Finding the pressure that sets the lattice parameter a of Al2BN3 (P3m1)

Which pressure gives Al2BN3 (P3m1) a lattice parameter a of 2.9414 Å, within 0.0020 Å? Runs with r2SCAN in VASP 6.6.1 are used to find it. Runs are available only at 0, 2, 4, 6 and 8 GPa.

Run one is at 0 GPa and gives 2.9500 Å. So far the result is too high. Because pressure usually shortens the lattice parameters, the search moved to 4 GPa. That run gave 2.9328 Å. From a straight line through the last two runs, the target lies at about 2.0 GPa. At 2 GPa, the nearest setting, the result is 2.9413 Å. No further runs are needed. The tolerance is met.

All runs are listed below in the order they were made.

| pressure (GPa) | a (Å) |
|---|---|
| 0 | 2.9500 |
| 4 | 2.9328 |
| 2 | 2.9413 |